### A crystal with the wanted density of states near the Fermi level among films that contain tantalum

The target was a density of states near the Fermi level of 0.50 states/eV per atom, within 0.03 states/eV per atom. The candidates were 11 films that contain tantalum. I calculated one at a time, with PBE in VASP. Here is the mean nearest-neighbour distance of each candidate from earlier calculations.

```
candidate	crystal structure	film	mean nearest-neighbour distance (Å)
TaNbW2(001)	C2/c	6.9 Å	2.739
TaWCO(11-20)	P3m1	7.6 Å	2.007
Ta3WO8(010)	Cmmm	7.1 Å	1.965
TaNbTeC(100)	Imm2	9.6 Å	2.319
TaW(100)	Cmmm	11.3 Å	2.720
Ta2MoC3(001)	–	13 Å, Mo at the surface	2.165
ZrTaNb2Tc4(110)	–	9 Å, Zr at the surface	2.681
Ta3Co2Mo(110)	Fmm2	8.6 Å	2.506
Ta2NbCN2(010)	Amm2	13.8 Å	2.073
TiTaNbC3(010)	Imm2	4.4 Å	2.139
TaNbC2(10-10)	R-3m	3.7 Å	2.103
```

Among films that contain tantalum, a larger mean nearest-neighbour distance mostly goes with a higher density of states near the Fermi level. That guides the choice here.

First up was ZrTaNb2Tc4(110). The result was 0.94 states/eV per atom. The value was too high, so the next candidate needed a smaller mean nearest-neighbour distance. TaNbTeC(100) has 2.319 Å. Its result was 0.51 states/eV per atom. This one fits, so I stopped here.